Effect of pressure on the Poisson's ratio of LiI (rock salt)

The pressure is varied until the calculated Poisson's ratio of LiI (rock salt) comes within 0.0030 of 0.2337. All runs use PET-OMAD-S in UPET. The setting can take only the values 0, 1.5, 3 and 6 GPa, and no others are available for calculation.

Starting at 0 GPa, the calculation gives 0.2197. The value from the first run was too low, and that run already used an extreme setting. So the search can only go one way. 1.5 GPa comes next and gives 0.2327. As this is within the tolerance of the target value, no further runs were made. The search required two runs.